**Screening crystals that contain phosphorus by maximum zone-centre phonon frequency without LO shift**

Search among 11 crystals that contain phosphorus for a maximum zone-centre phonon frequency without LO shift of 359 cm⁻¹ within 10 cm⁻¹, calculating one candidate at a time with PET-OMAD-S in UPET. Earlier calculations give the mean nearest-neighbour distance of each candidate:

```
candidate        mean nearest-neighbour distance (Å)
GaMo6P (Pm-3)                                  2.488
In5As4P (R3m)                                  2.608
AlInAsP (P3m1)                                 2.473
AuB3P3 (Pm)                                    1.846
ZnGeP2 (I-42d)                                 2.336
In4BP5 (Cm)                                    2.319
Al5As3P2 (Cm)                                  2.396
BaNaP (P-62m)                                  3.095
Ca3Zn4P4 (Immm)                                2.553
Al2PN (Cm)                                     2.031
FeP2 (Pnnm)                                    2.213
```

Among crystals that contain phosphorus, a larger mean nearest-neighbour distance has mostly gone with a lower maximum zone-centre phonon frequency without LO shift in earlier results. The choice follows this. Run 1 is Al2PN, with maximum zone-centre phonon frequency without LO shift at 635 cm⁻¹. To bring the result down, Al5As3P2 was tried, having a larger mean nearest-neighbour distance of 2.396 Å. It gives 420 cm⁻¹. Linear estimate from the last two results: mean nearest-neighbour distance about 2.500 Å. Closest remaining is GaMo6P, at 2.488 Å, giving 298 cm⁻¹. The last two results, joined by a straight line, reach the target at a mean nearest-neighbour distance of approximately 2.442 Å. The next candidate is therefore AlInAsP (2.473 Å), giving 378 cm⁻¹. The search ended without a match after four runs. From the results so far and the search rule, the wanted crystal should have a mean nearest-neighbour distance between 2.473 Å and 2.488 Å, but no untried candidate falls in that range. The closest result was that of AlInAsP, at 378 cm⁻¹.